The question here is which of 12 crystals that contain lead has an effective electron mass of 0.440 mₑ, to within 0.010 mₑ. We calculate the effective electron mass for one candidate at a time with PBEsol in VASP. The table below lists the minimum direct gap for each candidate, taken from earlier calculations.

| candidate | structure | minimum direct gap (eV) |
|---|---|---|
| YInPb2Se5 | Cmc2_1 | 1.3 |
| HfSnPb2O6 | P4/m | 2.3 |
| CsAgPb2Br6 | P4/mmm | 1.4 |
| Ta2PbBi2O9 | I4/mmm | 2.7 |
| GePbSeS | Pmn2_1 | 0.3 |
| Si5PbN8 | R-3m | 1.0 |
| Li2SiPbO4 | P3_121 | 3.1 |
| PbSbAsO6 | P312 | 2.4 |
| Ba2TiPbO6 | Pmm2 | 0.9 |
| Li4PbSe2I2 | P4/mmm | 0.8 |
| CaSn2PbO6 | Fm-3m | 1.5 |
| ZnSnPbCl6 | P312 | 1.5 |

Previous results for crystals that contain lead point to a trend: a larger minimum direct gap mostly comes with a larger effective electron mass. The search follows this trend.

1. A first calculation, for PbSbAsO6, yields an effective electron mass of 0.363 mₑ.
2. Since the value is too low, a crystal with a larger minimum direct gap comes next. That is Ta2PbBi2O9, at 2.7 eV, and it yields 0.443 mₑ.

The result meets the target of 0.440 mₑ, so this is the crystal we wanted.